## Search over pressure for a target lattice parameter c of ZrHf7Si8 (Pmmm)

For ZrHf7Si8 (Pmmm), the pressure was sought at which the lattice parameter c equalled 9.08 Å to within 0.03 Å. The lattice parameter c was calculated with PBEsol using VASP 6.6.1. No settings other than 0, 4, 8 and 16 GPa could be used for the runs.

Starting at 0 GPa, the calculation gave a value of 9.26 Å. The current value was too high, and because pressure usually shortens the lattice parameters, the search turned to the side this implied. At 8 GPa the result was 8.87 Å. A linear estimate from the last two runs placed the target near 3.7 GPa. The run was made at the closest available setting, 4 GPa, and gave 9.08 Å. This met the target of 9.08 Å within the tolerance, and no further runs were made.